Here I determine, with MEAM calculations in LAMMPS, the biaxial strain in the (0001) plane at which SiC (R3m) has a density of 3.240 g/cm³ within 0.010 g/cm³. I can give results for -2.4, -1.2, 0, +1.2 and +2.4 % only, since these are the settings at which runs are possible.

At 0 %, the first result is 3.215 g/cm³.

The last result was too low. Since stretching a crystal usually lowers its density, the target lies toward -2.4 %, and that run gave 3.336 g/cm³.

I next take -1.2 %, between -2.4 % and 0 %, since the target lies between their results. This gives 3.276 g/cm³.

I could not find a setting within the tolerance. -1.2 % and 0 % are adjacent settings whose results bracket 3.240 g/cm³, yet both miss it. 0 % comes closest, at 3.215 g/cm³. Interpolating linearly between them puts the target at about -0.5 %.